### Search over pressure for a chosen volume per atom of Al5AuW2 (P4/mmm)

This search looks for the pressure that brings the volume per atom of Al5AuW2 (P4/mmm) to 14.4 Å³, to within 0.1 Å³, using PET-OMAD-S calculations in UPET. The workflow accepts 0, 5, 10 and 15 GPa as settings and no others.

A first calculation at 0 GPa gives 15.3 Å³. It is known that pressure lowers the volume per atom. As the value so far is too high, 10 GPa is the appropriate next setting. It yields 14.4 Å³. This is within the tolerance of the target, and the search ends after two runs.